At which biaxial strain in the (001) plane does the Drude plasma energy of TiH2 (fluorite) reach 2.988 eV, within 0.010 eV? PBEsol calculations in the unnamed code answer this. No setting other than -4.5, -3, -1.5 and 0 % can be run.

The first run, at 0 %, gives 2.961 eV.

With the starting setting at one end of the range giving too low a value, all remaining candidates lie on one side. Running -1.5 % gives 2.988 eV. The result is close enough to 2.988 eV, and the search ends here.